For Mg2GeO4 (I-42d), the question was which biaxial strain in the (001) plane would bring the density to 3.609 g/cm³, within 0.008 g/cm³. Runs with rigid-ion Morse in LAMMPS 22 Jul 2025 were made to settle it. Calculations were limited to the settings -3, -1.5, 0, +1.5 and +3 %.

Starting at +3 %, we found 3.492 g/cm³. At this stage the value was too low. It is known that stretching a crystal usually lowers its density. The search therefore continued with 0 %, and the result was 3.557 g/cm³. A straight line through the last two runs reached the target at about -2.4 %. The nearest available setting was -3 %, which gave 3.630 g/cm³. Treating the last two results as lying on a straight line gave an estimate of about -2.1 %, so the next run was made at -1.5 %, yielding 3.591 g/cm³. The search stopped at the neighbouring settings -3 % and -1.5 %. Their results enclosed the target of 3.609 g/cm³, yet neither came within the tolerance. Of the two, -1.5 % came closer, giving 3.591 g/cm³. Interpolating in a straight line gave an estimate of about -2.2 %.